This section searches for the pressure that gives BeS (zinc blende) a bulk modulus of 119.1 GPa, with a tolerance of 2.0 GPa. All runs use PBEsol, as implemented in Quantum ESPRESSO. The available settings are limited to 0, 3, 6 and 9 GPa.

A first calculation at 0 GPa gives 97.5 GPa. The value from the first run, at the end of the range, is too low. The search therefore continues on the one remaining side with 6 GPa, which yields 119.7 GPa. The result lies within the tolerance, so the search stops here.